## Finding the pressure at which FeNi (P4/mmm) reaches a target lattice parameter c

We sought the pressure at which the lattice parameter c of FeNi (P4/mmm) reaches 3.5098 Å, within 0.0010 Å, using PBEsol calculations in VASP 6.6.1. Within this study, runs can be made at 0, 1.5, 3 and 6 GPa and at no other setting.

We started at 0 GPa, which gives 3.5333 Å. At this stage the result was too high. It is known that pressure usually shortens the lattice parameters, so 3 GPa was chosen next, giving 3.5226 Å. A straight line through the last two runs reaches the target at about 6.6 GPa. The nearest available setting, 6 GPa, gives 3.5105 Å. The result agrees with the target of 3.5098 Å within the tolerance, so the search stopped here.

Below, each run discussed in this section is listed in the sequence in which it was made.

```
pressure (GPa)   c (Å)
0               3.5333
3               3.5226
6               3.5105
```